This section describes a search over 12 crystals of space group Pnma. The target is an effective hole mass of 1.13 mₑ, with a tolerance of 0.05 mₑ, and each effective hole mass is computed with r2SCAN in GPAW 26.7.0, one candidate at a time. From earlier calculations, the minimum direct gap of each candidate is already known. The values are listed below.

```
candidate  minimum direct gap (eV)
CsBaBr3                       5.02
MgInBr3                       2.62
LuYO3                         5.01
CsPbBr3                       3.37
Bi2Se3                        1.27
PbCl2                         4.40
CdSnO3                        1.58
TlPbBr3                       3.12
BiSeI                         1.89
CaInBr3                       3.21
TlPbI3                        2.82
SnS                           1.44
```

In crystals of space group Pnma, as earlier results show, the effective hole mass is mostly larger when the minimum direct gap is larger. This served as our guide in the search. For TlPbI3, the first candidate, the calculated effective hole mass is 0.87 mₑ. The last result falls short, so we go to CsPbBr3, where the minimum direct gap is larger (3.37 eV). The calculation gives 1.56 mₑ. A straight-line estimate through the latest two results gives a minimum direct gap of about 3.03 eV. Of the candidates not yet calculated, TlPbBr3 lies nearest, at 3.12 eV, and yields 0.75 mₑ. The next candidate is chosen with a straight line through the last two results, which meets the target at a minimum direct gap of about 3.24 eV. This is closest to CaInBr3 (3.21 eV), which gives 1.15 mₑ. That matches the target of 1.13 mₑ, and the search stops after four runs.